You vary the biaxial strain in the (001) plane for TiO2 (C2/m) until its volume per atom comes to 11.53 Å³ within 0.04 Å³. The calculations run in Quantum ESPRESSO with LDA. You can run the calculation only at -3, -1.5, 0, +1.5 and +3 %.

The first run, at +3 %, gives 12.00 Å³. The current value is too high. From physics we know that stretching a crystal usually gives it more volume, so +1.5 % is the sensible next choice. It yields 11.77 Å³. From a linear estimate, the target lies at about -0.1 %. You run the nearest setting, 0 %, which gives 11.55 Å³. This lies within the tolerance, so the search stops.